The goal was to identify which of 13 crystals that contain gallium has a maximum zone-centre phonon frequency without LO shift of 293.9 cm⁻¹ to within 20.0 cm⁻¹. For this purpose, the maximum zone-centre phonon frequency without LO shift was calculated with PET-OMAD-S in UPET 0.3.1, one candidate after another.

Values of the bulk modulus for all candidates are available from earlier calculations and are listed below.

| candidate | structure | bulk modulus (GPa) |
|---|---|---|
| Al2Ga3SbAs4 | Imm2 | 60.0 |
| YGa2N3 | Immm | 190.6 |
| Al7GaAs4P4 | Pmm2 | 75.6 |
| GaIn3N4 | P-4m2 | 140.1 |
| Al2GaP3 | I-4m2 | 81.3 |
| AlGaIn4P6 | P3m1 | 69.6 |
| GaIn3As3P | R3m | 58.4 |
| GaAl3As4 | Pm | 68.7 |
| La6MgGa | P4/mmm | 34.8 |
| GaAuO2 | P6_3/mmc | 166.6 |
| Ta3Ga2 | P4/mbm | 184.4 |
| Sc2GaBiN4 | C2/m | 166.8 |
| GaAgTe2 | I-42d | 46.0 |

Earlier results for crystals that contain gallium link a higher bulk modulus to a higher maximum zone-centre phonon frequency without LO shift in most cases, and this tendency served as a guide in choosing among them.

The initial calculation, for Al7GaAs4P4, gives 410.8 cm⁻¹. This is above the target, so we turned to a crystal with a lower bulk modulus, namely La6MgGa (34.8 GPa), which gives 180.6 cm⁻¹. A straight line through the last two results puts the target at a bulk modulus of about 54.9 GPa. Of the candidates left, GaIn3As3P comes nearest, with 58.4 GPa. It gives 313.4 cm⁻¹. This crystal is therefore the one sought, and the search ended after three runs.